## MgInNi2 (Heusler): adjusting biaxial strain in the (001) plane to reach a prescribed in-plane stress

Calculations with MACE-MPA-0, performed in MACE 0.3.16, are used to determine the biaxial strain in the (001) plane at which the in-plane stress of MgInNi2 (Heusler) equals 0.65 GPa to within 0.10 GPa. Calculations are available only at the following settings: -1.5, -0.75, +0.75 and +1.5 %.

The initial setting is +1.5 %. This gives 1.41 GPa.

So far the value is too high. It is known that more stretching needs more tensile stress. The search therefore moves to +0.75 %, and the result is 0.68 GPa. The result lies within the tolerance, so the search is concluded.